Among 14 crystals of space group P6_3mc, we look for a minimum optical phonon frequency of 32.35 cm⁻¹, allowing 2.00 cm⁻¹. Candidates are calculated one after another with r2SCAN in GPAW. The table below lists the mean nearest-neighbour distance for every candidate, taken from earlier calculations.

```
candidate  mean nearest-neighbour distance (Å)
GeC                                      1.978
ZnTe                                     2.635
Ge3C                                     2.131
HgTe                                     2.845
Zn2TeS                                   2.412
Cd2SeS                                   2.571
Hg2SeS                                   2.604
SiGe                                     2.399
SiGe3                                    2.425
SiSn3                                    2.659
ZnCdSe2                                  2.502
Hg2TeS                                   2.645
HgS                                      2.574
ZnHgS2                                   2.386
```

Since earlier results for crystals of space group P6_3mc mostly pair a larger mean nearest-neighbour distance with a lower minimum optical phonon frequency, we choose candidates accordingly.

1. Our first calculation, for GeC, yields 122.95 cm⁻¹.
2. To bring the value down, the search moves to a larger mean nearest-neighbour distance and takes SiSn3 (2.659 Å), which gives 31.06 cm⁻¹.

This crystal fits the search, and no further candidates need to be checked.